Screening crystals of space group I-4m2 that contain silicon by shear modulus

We calculate the shear modulus of 10 crystals of space group I-4m2 that contain silicon one by one with SevenNet-0 in SevenNet 0.13.0 until one reaches 39 GPa within 2 GPa. Earlier calculations give the volume per atom of each candidate, as the following table lists.

```
candidate   volume per atom (Å³)
HfTiSiGeO8                  11.0
ZrCoNiSi2                   13.7
LaNbSi2O8                   12.2
ZrVIrSi2                    15.5
Zr2SiSnO8                   12.5
La3Si2N3O4                  12.0
ErMnCoSi2                   15.0
ZrCoRuSi2                   14.7
LaMnCoSi2                   16.7
Hf2SiGeO8                   11.4
```

Among crystals of space group I-4m2 that contain silicon, a larger volume per atom mostly goes with a lower shear modulus, according to earlier results. The search uses this to pick the next candidate.

Our first calculation, for ErMnCoSi2, gives a shear modulus of 52 GPa. This is too high, so we turn to a crystal with a larger volume per atom: LaMnCoSi2, with 16.7 Å³, which gives 39 GPa. The result matches the target within the tolerance, which identifies this crystal as the one sought.